**Search over share of Y replaced by Sc for a given transverse speed of sound in YAg (CsCl type)**

For YAg (CsCl type), the share of Y replaced by Sc that gives a transverse speed of sound of 2.11 km/s, within 0.01 km/s, is sought here with PET-OMAD-S in UPET 0.3.1. Calculations can be carried out only at the following settings: 0, 25, 75 and 100 %.

Starting at 100 %, the result is 2.21 km/s.

With the first run at the end of the available range and its result too high, all remaining candidates lie on one side. 75 % is tried next and gives 2.11 km/s. The search is complete, since this value is within the tolerance.